We seek the share of Zr replaced by Sn at which the lattice parameter a of Zr3GeO8 (I-42m) equals 4.98 Å to within 0.01 Å. The calculations use MACE-MPA-0+D3(BJ) as implemented in MACE 0.3.16. Runs are limited to 0, 33.3, 66.7 and 100 %, and no intermediate settings are available.

At 0 %, the starting point, the result is 5.05 Å. A value that is too high at the outermost setting leaves only one direction for the search. The next run therefore used 66.7 %, and the value obtained was 5.01 Å. The direction was correct, but the step was not large enough, so a run at 100 % follows. It yields 4.98 Å. The deviation from the target is now within the tolerance. In all, three runs were made.